Among 12 crystals with the rock-salt structure, we look for a minimum direct gap of 6.748 eV. A deviation of up to 0.200 eV is accepted. Candidates are calculated one by one with G0W0@PBEsol, using VASP. Before these calculations, the structures had been relaxed with PBEsol. We already have the mean atomic mass for all candidates. They are listed here.

| candidate | mean atomic mass (u) |
|---|---|
| BaS | 85 |
| CsI | 130 |
| MgO | 20 |
| BaSe | 108 |
| MgSe | 52 |
| NaCl | 29 |
| PbS | 120 |
| NaBr | 51 |
| NaI | 75 |
| SrTe | 108 |
| CaSe | 60 |
| SrSe | 83 |

Earlier results for crystals with the rock-salt structure show that a higher mean atomic mass mostly goes with a smaller minimum direct gap. This guides the choice.

The first candidate is BaS. Its minimum direct gap comes out at 3.516 eV. Below the target. Next candidate: NaCl, with a lower mean atomic mass of 29 u. Result: 7.998 eV. A straight line through the last two results reaches the target at a mean atomic mass near 45 u. The closest candidate still left is NaBr (51 u), which gives 6.685 eV. So the search ends with this crystal, close enough to 6.748 eV.